The question addressed is which of 10 crystals of 5 elements reaches a band gap of 1.286 eV, within 0.100 eV. The band gap is obtained candidate by candidate from PBE calculations in GPAW. The geometries were taken from an earlier relaxation with PBEsol. As a basis for the selection, the table lists the previously known mean atomic mass of each candidate.

```
candidate      structure  mean atomic mass (u)
In6BiSbAs2P2          C2                 102.6
Cs2AgBiI4Br2      I4/mmm                 125.0
LiNbAlSbO6            Pm                  34.5
ScGe2BiTe4Se          Cm                 109.8
SrCaTiSnO6          P4mm                  39.0
Hf4Si4P2ICl         I4mm                  87.5
Mg2ZnHgSe2S2        Amm2                  67.1
SrHfZn2Cd2Sb4       P2/m                 110.9
Mg5HgTe2Se3S          Cm                  70.5
BaSrHfSnO6         F-43m                  61.8
```

Since earlier results for crystals of 5 elements show a smaller band gap mostly where the mean atomic mass is higher, the candidates are chosen with this in view. The search begins with LiNbAlSbO6, which gives 2.746 eV. Since the result is too high, the search moves to a higher mean atomic mass. The candidate Mg2ZnHgSe2S2, whose mean atomic mass is 67.1 u, gives 1.348 eV. It is thus the crystal that was sought, and the search ends here.